We sought, among 12 crystals of four elements, a crystal with a formation energy of -2.411 eV/atom, within 0.090 eV/atom. The formation energy was calculated for one candidate at a time with MACE-MPA-0 in MACE 0.3.16. The following table lists, for each candidate, the mean nearest-neighbour distance established in earlier calculations.

```
candidate,structure,mean nearest-neighbour distance (Å)
Mg3BiAs2P,P-6m2,2.6116
TiAlNiCu,F-43m,2.5795
BaAl2SiPb,P3m1,2.7431
Ta2NbAsO10,Amm2,1.8376
Hf2Ti3CrN6,P-6,2.0257
La2Mn3Ir3Ge4,P2/m,2.6359
ZrHfSiB,P4/mmm,2.5622
Mg2ZnCdS4,Pm,2.4271
LaTiAl2O6,R32,1.9654
AlGa2As2P,C2,2.4161
ScSn2BiO6,P4/mmm,2.2151
AlBSbAs,Pm,2.2838
```

The choice of the next candidate draws on earlier results for crystals of four elements, in which a larger mean nearest-neighbour distance was mostly accompanied by a higher formation energy.

The first calculation, for AlBSbAs, yields a formation energy of 0.124 eV/atom. This is too high, so a crystal with a smaller mean nearest-neighbour distance was chosen next: Ta2NbAsO10, with a mean nearest-neighbour distance of 1.8376 Å. It gives -2.442 eV/atom. This crystal meets the requirement, and no further candidates were examined.